We want the thickness of a film with (111) faces at which Fe (fcc) has a surface energy of 2.497 J/m², with a tolerance of 0.004 J/m². Each run is a PET-OMat-S calculation in UPET. For this question, the set of allowed settings is fixed: 3.9, 7.9, 11.8 and 15.7 Å.

Run 1 is at 15.7 Å and gives 2.488 J/m². The result of the first run, made at the edge of the range of settings, was below the target. This leaves settings on one side only. Of these, 7.9 Å is run next, with the result 2.498 J/m². The value is close enough to the target of 2.497 J/m², so no further run is needed.